I look for the biaxial strain in the (10-10) plane that gives Cr2AlC (P6_3/mmc) a density of 5.27 g/cm³, within 0.01 g/cm³. Method: r2SCAN, run in VASP. My choice is limited to 0, +1, +2 and +3 %.

I start at 0 %. It gives 5.43 g/cm³. So far the result is too high. I know that stretching a crystal usually lowers its density. That points to +1 %, and there I got 5.35 g/cm³. A linear estimate gives about +2.0 %. I take +2 %, the nearest setting, and get 5.27 g/cm³. That is within the tolerance, so I stop here.